**The share of O replaced by F at which Ta3VO10 (Pm) reaches a given lattice parameter a**

This part of the data set asks at which share of O replaced by F the lattice parameter a of Ta3VO10 (Pm) reaches 3.8829 Å, within 0.0040 Å. The answer comes from calculations with PBEsol in the unnamed code. Calculations exist at 0, 2.5, 5 and 10 %. Settings in between were not run.

The first setting tried is 10 %, and the result is 3.8082 Å. The first run used a setting at one end of the available range, and its value came out too low. Only settings on one side of it remain, so the next run uses 2.5 %. It gives 3.8567 Å.

The direction was right, but the step was too short. The next run, at 0 %, gives 3.8846 Å. That lies close enough to the target of 3.8829 Å, so no further runs are needed. For exactly 3.8829 Å, interpolation between the runs gives a setting of about 0.15 %.